## Finding the biaxial strain in the (001) plane at which Al4AsP3 (Cm) reaches the wanted density

This report tracks a search for the biaxial strain in the (001) plane that brings the density of Al4AsP3 (Cm) to 2.616 g/cm³ within 0.007 g/cm³, using GFN1-xTB in tblite. Calculations can be run at 0, +1.2, +2.4 and +3.6 % and at no other settings.

We start at 0 % and obtain 2.671 g/cm³. The value so far is too high. Since stretching a crystal usually lowers its density, the next run used +1.2 %, which gave 2.635 g/cm³. The last step moved toward the target without reaching it. At +2.4 %, further on, the result is 2.600 g/cm³. Outcome: no suitable setting. The results for the neighbours +1.2 % and +2.4 % enclose 2.616 g/cm³, both outside the tolerance. +2.4 % is closest, giving 2.600 g/cm³. The line through both results meets the target at roughly +1.9 %.